My goal was to find, among 16 crystals of space group C2/m, one whose band gap comes to 2.878 eV within 0.200 eV. I ran HSE06 calculations in VASP for one candidate at a time. For each candidate, the formation energy is known from calculations done before:

| candidate | formation energy (eV/atom) |
|---|---|
| La2ScInO6 | −3.1726 |
| Al2GaInCu4O8 | −1.7395 |
| MgVSe2 | −1.3860 |
| LiN3 | −0.0914 |
| YAl2Cu3O6 | −2.2628 |
| Y2AlCu3O6 | −2.3920 |
| LaInAu2O4 | −1.6197 |
| HgPb4Te5 | −0.3680 |
| SnPb5Se6 | −0.5756 |
| Sr2AgAuO4 | −1.5398 |
| CdSn5S6 | −0.3703 |
| AlWO4 | −2.5440 |
| SnPb5S6 | −0.5129 |
| Ba2Cu2O3 | −1.7861 |
| Y2ScAlO6 | −3.5832 |
| Mg2TiGeO6 | −2.5610 |

I chose with one rule in mind: for crystals of space group C2/m, earlier results show the formation energy and the band gap mostly move in opposite directions, so a higher formation energy points to a smaller band gap.

First up was La2ScInO6, at 5.750 eV. The result exceeded the target, and a candidate with a higher formation energy was chosen, MgVSe2 at −1.3860 eV/atom. This gave 2.499 eV. A linear estimate from the two latest results gives a formation energy near −1.5943 eV/atom. I picked LaInAu2O4, whose formation energy of −1.6197 eV/atom is closest, and found 2.479 eV. With LaInAu2O4 I ended up further from the target, which the rule of thumb didn't predict. Other factors besides formation energy must matter. I kept going. As the last result was too low, the search moved to a lower formation energy and took Ba2Cu2O3 (−1.7861 eV/atom), giving 3.517 eV. Too high. Next I took Al2GaInCu4O8, whose formation energy is higher (−1.7395 eV/atom), and got 2.754 eV. That makes this the crystal I was after, matching 2.878 eV closely enough.